# Finding the biaxial strain in the (001) plane that gives MnAu2 (I4/mmm) a target density

To find the biaxial strain in the (001) plane at which MnAu2 (I4/mmm) has a density of 15.61 g/cm³ (within 0.04 g/cm³), I ran a series of AM05 calculations in VASP. It should be said that the calculations are restricted to -3, -1.5, 0, +1.5 and +3 %.

At +1.5 %, the calculation gives 15.41 g/cm³.

At this point the result is too low. It is known that stretching a crystal usually lowers its density, so the search moves to 0 %. This gives 15.60 g/cm³. This agrees with 15.61 g/cm³ within the tolerance, so no further runs are needed.